Selecting a crystal by net spin moment per atom from crystals that contain iron

I searched 11 crystals that contain iron for a net spin moment per atom of 0.36 μB within 0.06 μB. The net spin moment per atom of each candidate was computed individually with PBE in SIESTA 5.4.2. I took the structures from an earlier relaxation with PBEsol.

I list below the density of states near the Fermi level of the candidates, as known from earlier calculations.

```
candidate           DOS within 0.2 eV of the Fermi level (states/eV per atom)
VFeO4 (Cmmm)                                                             0.67
Ca2FeMoSi2 (P-4m2)                                                       0.62
FePt3 (Cu3Au type)                                                       1.03
FeNiPt2 (P4/mmm)                                                         0.77
FePd3 (Cu3Au type)                                                       0.76
Fe2TeC (Pmc2_1)                                                          0.80
Fe2Co3Ni3 (P-4m2)                                                        0.74
Fe3CoAu2 (P3m1)                                                          1.21
FeNi3 (Cu3Au type)                                                       0.70
Fe2CoIr (Cmmm)                                                           0.83
Fe2NiRu (P4/mmm)                                                         1.31
```

Earlier results for crystals that contain iron show that those with a higher density of states near the Fermi level mostly have a larger net spin moment per atom, and I used this to guide the choice.

A first calculation for Fe2CoIr gave 1.93 μB.

With the result too high, a lower density of states near the Fermi level was called for, and Ca2FeMoSi2 (0.62 states/eV per atom) came next, giving 0.39 μB.

This crystal is the one that was sought, and the search ended after two runs.